Which of these 11 crystals that contain tin has a minimum direct gap of 3.062 eV, give or take 0.100 eV? We work through them one by one with LAK runs in VASP. The crystal structures were relaxed beforehand with PBE. Known mean atomic mass values for the candidates:

```
candidate            mean atomic mass (u)
SrLa2SnO6 (R32)                        58
Sr2TiSnO6 (Fm-3m)                      44
Cu4SnAs10 (R3m)                        75
Si3SnO8 (C2/m)                         28
Si5SnC6 (P3m1)                         28
GeSnO3 (Amm2)                          48
SiSn (wurtzite)                        73
BaSn2PbO6 (Amm2)                       68
Hf3SnPb2O9 (P4/mmm)                    81
Ge2Sn2Te3Se (Cm)                      106
SnS (Pnma)                             75
```

In earlier results for crystals that contain tin, those with a higher mean atomic mass mostly showed a smaller minimum direct gap. So we lean on the mean atomic mass when choosing.

Ge2Sn2Te3Se goes first and gives 0.589 eV. Too low, so we chose SrLa2SnO6, with a lower mean atomic mass of 58 u. It gives 2.097 eV. That falls short. Trying a lower mean atomic mass with Sr2TiSnO6 (44 u) gives 3.621 eV. Drawing a straight line through the two latest points suggests a mean atomic mass near 49 u. So next is GeSnO3 (48 u): 2.998 eV. That matches 3.062 eV within the tolerance, so this is our crystal.